Controlling the minimum direct gap of ScInO3 (R3c) through the biaxial strain in the (0001) plane

The question is at which biaxial strain in the (0001) plane the minimum direct gap of ScInO3 (R3c) reaches 5.11 eV, within 0.01 eV. Calculations with PBE0 in VASP 6.6.1 provide the answer. The underlying structures are those obtained from an earlier relaxation with PBE. Calculations are available only at -4.5, -3, -1.5 and 0 %, so the search is confined to these settings.

Starting at 0 %, the calculation gives 4.92 eV.
With the first run placed at one end of the range of settings and its result too low, the remaining candidates all lay on one side, and the following run, at -3 %, gave 5.11 eV.
This lies within the tolerance, and the search ended there.